Calculations with r2SCAN, performed in VASP, are used to find the pressure that brings the band gap of CsPbHCO3 (P-6m2) to 1.310 eV within 0.010 eV. Only the settings 0, 1.5, 3 and 4.5 GPa could be sampled in the runs.

The first calculation, at 0 GPa, gives 1.481 eV. Since the value at the extreme setting used first was too high, the search was continued on the only remaining side, with 1.5 GPa. A value of 1.395 eV was obtained.

Assuming a linear dependence between the last two points, the target would be reached at about 3.0 GPa. At 3 GPa, the nearest setting available, 1.312 eV is obtained. The target value, 1.310 eV, is thus reached within the tolerance, and the search was stopped.